Here we look for a crystal with a formation energy of −0.558 eV/atom, within 0.020 eV/atom, among 10 crystals that contain tantalum. One candidate at a time is calculated with MS-B86bl using VASP. Since the mean nearest-neighbour distance of each candidate was calculated earlier, we can list it right away:

```
candidate           mean nearest-neighbour distance (Å)
HfTaNbC3 (Imm2)                                   2.246
TiTaSi2 (P2_1/m)                                  2.486
TaGe (Cmcm)                                       2.593
TaFe3 (Cu3Au type)                                2.582
TaW (Fd-3m)                                       2.782
HfTaWC3 (Imm2)                                    2.219
TaSi (Pnma)                                       2.502
HfTaVC3 (Imm2)                                    2.185
HfTaAl4 (F-43m)                                   2.740
Ta4W5 (P-3m1)                                     2.737
```

For crystals that contain tantalum, earlier results show a common pattern: when the mean nearest-neighbour distance is larger, the formation energy is mostly higher as well. Let's use that to pick candidates.

We begin with HfTaAl4. Its calculated formation energy is −0.294 eV/atom. That is too high, so next is a crystal with a smaller mean nearest-neighbour distance: TaSi, at 2.502 Å. It gives −0.342 eV/atom. The value lies above the target. A crystal with a smaller mean nearest-neighbour distance is therefore next: HfTaNbC3, whose mean nearest-neighbour distance is 2.246 Å. It gives −0.744 eV/atom. This is too low, so a crystal with a larger mean nearest-neighbour distance is taken next: TiTaSi2, with 2.486 Å. It gives −0.551 eV/atom. That value is close enough to the target of −0.558 eV/atom, and this crystal is the one the search was after. It took four runs.